The question is which biaxial strain in the (0001) plane gives Al3As2P (P3m1) an in-plane stress of -3.912 GPa, with a tolerance of 0.400 GPa. Runs with PET-OMAD-S in UPET 0.3.1 settle it. Our calculations admit no settings other than -2.4, -1.2, +1.2 and +2.4 %.

The first run, at +1.2 %, gives 1.817 GPa. The value so far is too high. Since more stretching needs more tensile stress, the next run moves to -2.4 %, which gives -4.084 GPa. With this value inside the tolerance, the search stops. It takes two runs in all. An interpolation between the runs puts the exact value of -3.912 GPa near -2.30 %.